Screening of crystals of space group Im-3m for a target formation energy

The task is to find, among 15 crystals of space group Im-3m, one whose formation energy equals 1.0911 eV/atom within 0.2000 eV/atom. Each candidate is calculated in turn with Quantum ESPRESSO at the PBE level. For each candidate, the mean atomic mass is available in advance, as shown below.

| candidate | mean atomic mass (u) |
|---|---|
| Ta7W | 181.31 |
| Al12Ag3Au | 52.77 |
| Ba3CaTi4O12 | 41.78 |
| NiRh7 | 97.38 |
| Ti5W3 | 98.86 |
| TaAg4W3 | 145.49 |
| Ag5W3 | 136.36 |
| Mg3ScAg4 | 68.67 |
| Mn3Zn4Cu | 61.23 |
| BaCa3Ti4O12 | 32.05 |
| NiCu7 | 62.94 |
| Li3Mg5 | 17.79 |
| CsK3Br4 | 71.23 |
| Hf4Ni7Ge6 | 91.80 |
| Fe5W3 | 103.84 |

Earlier results for crystals of space group Im-3m show that a higher mean atomic mass mostly goes with a higher formation energy. This is used to guide the choice of candidates.

Starting with Al12Ag3Au, the result is -0.0020 eV/atom.

Too low a value calls for a higher mean atomic mass, and Hf4Ni7Ge6, with 91.80 u, is calculated next, yielding -0.5707 eV/atom.

With Hf4Ni7Ge6, the distance to the target increases, so the mean atomic mass cannot be the only relevant quantity. The search is carried on. Since the result is too low, a higher mean atomic mass is required. The candidate TaAg4W3 (145.49 u) gives 1.0403 eV/atom.

This is the crystal that was sought, and the search ends after three runs.